This search asks which of 10 crystals that contain vanadium has a maximum lasting d-shell moment of 0.416 μB to within 0.100 μB. Candidates are calculated one by one with PBEsol+DMFT, using w2dynamics 1.1.5 on the bands of Quantum ESPRESSO 7.5. Structure relaxation had been done separately, with r2SCAN+rVV10. DMFT describes the paramagnet at 600 K.

Earlier calculations give the maximum instantaneous d-shell moment for every candidate, as listed here.

| candidate | max. instantaneous moment of a d shell (μB) |
|---|---|
| VTe2 (Pa-3) | 3.27 |
| V2TeSe2S (P3m1) | 2.02 |
| VS2 (R-3m) | 1.82 |
| ZrVSe4 (P2/m) | 2.03 |
| VTe2 (P6_3mc) | 2.15 |
| VMnSn2Se8 (P-1) | 3.49 |
| VSe2 (P6_3/mmc) | 1.87 |
| VS2 (P6_3/mmc) | 1.80 |
| VTe2 (CdI2 type) | 2.18 |
| VSnSe4 (C2/m) | 2.02 |

For crystals that contain vanadium, earlier results suggest that the maximum instantaneous d-shell moment and the maximum lasting d-shell moment tend to rise together. That helps in choosing which candidate to try. We start with ZrVSe4, which gives 1.122 μB. Since the value is too high, we move to VS2 (P6_3/mmc), which has a smaller maximum instantaneous d-shell moment (1.80 μB). The result is 0.480 μB. This is the crystal we were after, which ends the search after two runs.